This section looks for the biaxial strain in the (010) plane at which the volume per atom of In2Ni3Bi2 (C2/m) comes to 20.341 Å³ (to within 0.050 Å³). The calculations use MACE-MPA-0 in MACE. A run may be requested at -2.4, -1.2, 0, +1.2 and +2.4 %, but not at any other setting.

A first calculation at 0 % yields 19.836 Å³.

The value so far is too low. Since stretching a crystal usually gives it more volume, the next setting to try is +2.4 %, which gives 20.316 Å³. The value lies inside the tolerance, so the search finishes with two runs.